Task: among 13 crystals of two elements, find one with a Young's modulus of 83.5 GPa, within 8.0 GPa. Each candidate is calculated separately with AM05 in Quantum ESPRESSO. Known from earlier calculations, the mean nearest-neighbour distance of each candidate is given in the following table.

```
candidate     structure  mean nearest-neighbour distance (Å)
AlNi          CsCl type                                2.475
GaAs        zinc blende                                2.455
AlCo          CsCl type                                2.441
PtSn2          fluorite                                2.791
Ir2Sb      antifluorite                                2.592
SrO            P6_3/mmc                                2.456
CdO           rock salt                                2.358
Al2Pt      antifluorite                                2.553
ScS           rock salt                                2.574
ScSe          rock salt                                2.699
Ir2P       antifluorite                                2.391
SnSe          rock salt                                2.977
ScSb          rock salt                                2.902
```

For crystals of two elements, the mean nearest-neighbour distance and the Young's modulus mostly move in opposite directions in earlier results, with a larger mean nearest-neighbour distance going with a lower Young's modulus. The choice below follows this.

The search begins with AlCo, whose Young's modulus is 303.0 GPa. Since the result is too high, we pick a crystal with a larger mean nearest-neighbour distance, namely SnSe (2.977 Å), and get 80.4 GPa. Here the search ends, since this is the crystal we wanted.